## Search among crystals that contain molybdenum by transverse speed of sound

Calculations with EAM in LAMMPS 22 Jul 2025, done for one candidate at a time, are used to find which of 10 crystals that contain molybdenum has a transverse speed of sound of 2.802 km/s, within 0.060 km/s.

The following table lists the known mean atomic mass of every candidate.

```
candidate,mean atomic mass (u)
TiMo7 (P2/m),89.9
TaW2Mo (C2/c),161.1
AlW2Mo3 (Pm),113.8
TiPt4Mo (F-43m),154.0
AgMo (CsCl type),101.9
FePt2Mo (P4/mmm),135.5
TaMo2 (P-3m1),124.3
Ta3Mo2 (R-3m),146.9
TiMo3 (P4/mmm),83.9
WMo (Cmmm),139.9
```

In earlier results for crystals that contain molybdenum, those with a higher mean atomic mass were mostly the ones with a lower transverse speed of sound. This is used to pick the next candidate.

First comes TaW2Mo, whose transverse speed of sound comes out as 2.731 km/s. This is too low, so a crystal with a lower mean atomic mass comes next: TiPt4Mo, whose mean atomic mass is 154.0 u. It gives 1.884 km/s. Against the rule of thumb, TiPt4Mo moved the result away from the target. Clearly the mean atomic mass is not the only factor, and the search goes on. The next candidate, AgMo, has a lower mean atomic mass (101.9 u), as the last result was too low. It gives 2.764 km/s. The target of 2.802 km/s is met within the tolerance by this crystal, and no further candidates are needed.